## Finding a crystal with a chosen longitudinal speed of sound among crystals of four elements

Which of these 12 crystals of four elements has a longitudinal speed of sound of 3.28 km/s, within 0.07 km/s? The longitudinal speed of sound is calculated for one candidate at a time with N12 in VASP 6.6.1. For reference, the table below gives the mean nearest-neighbour distance of the candidates, taken from earlier calculations.

```json
[
  {"candidate": "Sr2ZnBiP (P2_1/m)", "mean nearest-neighbour distance (Å)": 2.624},
  {"candidate": "LiIn3P2Te2 (P-4m2)", "mean nearest-neighbour distance (Å)": 2.611},
  {"candidate": "LiAlCd2Se4 (I-42m)", "mean nearest-neighbour distance (Å)": 2.469},
  {"candidate": "BaSrTi2O6 (R3m)", "mean nearest-neighbour distance (Å)": 2.035},
  {"candidate": "Rb2KNb3O9 (P3m1)", "mean nearest-neighbour distance (Å)": 2.046},
  {"candidate": "Ca2InAgSe4 (I-42m)", "mean nearest-neighbour distance (Å)": 2.658},
  {"candidate": "Mg2InAgSe4 (I-42m)", "mean nearest-neighbour distance (Å)": 2.573},
  {"candidate": "AlAgSiS4 (I-4)", "mean nearest-neighbour distance (Å)": 2.186},
  {"candidate": "LiGa2AgSe4 (I-4)", "mean nearest-neighbour distance (Å)": 2.456},
  {"candidate": "In3AgP2Te2 (P-4m2)", "mean nearest-neighbour distance (Å)": 2.630},
  {"candidate": "In3AuP2Te2 (P-4m2)", "mean nearest-neighbour distance (Å)": 2.617},
  {"candidate": "AlCd2AuSe4 (I-42m)", "mean nearest-neighbour distance (Å)": 2.482}
]
```

Earlier results for crystals of four elements show that those with a larger mean nearest-neighbour distance mostly have a lower longitudinal speed of sound. We use this to choose the next candidate.

First up is In3AuP2Te2, with a longitudinal speed of sound of 3.75 km/s. That is above the target. A crystal with a larger mean nearest-neighbour distance should help, so Ca2InAgSe4 (2.658 Å) is next, giving 3.30 km/s. That matches 3.28 km/s within the tolerance, so this is our crystal.